Finding the biaxial strain in the (001) plane that gives Ga2SbP (P-4m2) a chosen density

For Ga2SbP (P-4m2), we search for the biaxial strain in the (001) plane that gives a density of 4.88 g/cm³ within 0.01 g/cm³. The calculations use PBEsol in VASP 6.6.1. Calculations are possible at 0, +1, +2 and +3 % and at no intermediate or further settings.

The first run, at 0 %, gives 5.04 g/cm³. The value so far is too high. Since stretching a crystal usually lowers its density, the next run moves to +2 %, which gives 4.93 g/cm³. A straight line through the last two runs reaches the target at about +2.9 %. The nearest available setting is +3 %, and it gives 4.88 g/cm³. This lies within the tolerance of the target, so the search ends.